Among 10 crystals that contain selenium, one with a band gap of 1.35 eV to within 0.08 eV is sought. Candidates are calculated one after another, using HSE06+D3(BJ) in VASP. Geometries were taken from a prior relaxation with r2SCAN+D3(BJ). The table below gives the known mean atomic mass of every candidate.

| candidate | structure | mean atomic mass (u) |
|---|---|---|
| TiTaSe4 | P-3m1 | 90.8 |
| TiTeSe2 | Pm | 83.4 |
| Sb4Te3Se3 | C2/m | 110.7 |
| AlSe | P6_3mc | 53.0 |
| HfSn2Se2S4 | C2/m | 78.0 |
| Al2TeSe | P-3m1 | 65.1 |
| GaSe | P6_3mc | 74.3 |
| AlSe | R3m | 53.0 |
| GeSeS | Pc | 61.2 |
| ReWSe2S2 | Pm | 98.7 |

Within crystals that contain selenium, earlier results associate a higher mean atomic mass mostly with a smaller band gap, which guides the choice.

Starting with ReWSe2S2, the calculated band gap is 0.00 eV. Since the value falls short of the target, the search moves to a lower mean atomic mass and takes HfSn2Se2S4 (78.0 u). Its result is 1.11 eV. A straight line through the last two results places the target at a mean atomic mass of about 73.5 u. Of the remaining candidates, GaSe comes closest, at 74.3 u, and gives 1.87 eV. The mean atomic mass of the wanted crystal is expected to lie between 74.3 u and 78.0 u, according to the results to date and the rule that guided the search. No untried candidate falls within these bounds, so the search ends here. The closest value, 1.11 eV, was obtained for HfSn2Se2S4.